Calculations with r2SCAN in GPAW 26.7.0 were used to find the pressure that brings the mean nearest-neighbour distance of CdF2 (fluorite) to 2.279 Å within 0.003 Å. The computed settings are restricted to 0, 3, 6, 9 and 12 GPa.

The initial calculation at 3 GPa yields 2.312 Å. The value obtained so far is too high, and pressure usually brings the atoms closer together. The search therefore moved to 6 GPa, where the result is 2.295 Å. Drawing a straight line through the last two points places the target at about 8.8 GPa. The run at 9 GPa, the nearest available setting, gives 2.279 Å. With this result inside the tolerance, the search is complete. It required three runs.